Calculations with PET-MAD-S 1.6+D3(BJ) in UPET 0.3.1 are used to answer one question: at which strain along [010] under uniaxial stress does Cd6TeSe2S3 (Cm) reach a volume per atom of 27.537 Å³, within 0.010 Å³? The choice is restricted. Runs are possible at -0.8, 0, +0.8 and +1.6 %, and not at values in between.

At -0.8 %, the starting point, the value comes out as 27.436 Å³. Here the result is too low. Since stretching a crystal usually gives it more volume, we can tell where to look rather than guess. The next run uses 0 %, and it yields 27.506 Å³.

The last step went the right way but not far enough. The next run goes further, to +1.6 %, and gives 27.611 Å³. Following the straight line through the last two runs leads to about +0.47 %. So the next run is at +0.8 %, which yields 27.560 Å³. The settings 0 % and +0.8 % are neighbours, and the target of 27.537 Å³ lies between their results. Neither result is within the tolerance, though. The closest is +0.8 %, with 27.560 Å³. A straight line between the two results reaches the target at about +0.46 %.